Search over share of Te replaced by S for ZnCd3Te4 (P-43m). Goal: density = 5.361 g/cm³ within 0.050 g/cm³. Runs: PET-MAD-S 1.6+D3(BJ), UPET. Runs are available only at 0, 25, 50, 75 and 100 %.

At 75 %: 5.087 g/cm³. Below target, direction unknown from one point. Second run at 100 % gives 4.710 g/cm³. A line through the last two results gives about 57 %. Nearest setting is 50 %, result 5.382 g/cm³. The result is close enough to 5.361 g/cm³. Search ends.

All runs described above, in the order they were made:

| share replaced (%) | density (g/cm³) |
|---|---|
| 75 | 5.087 |
| 100 | 4.710 |
| 50 | 5.382 |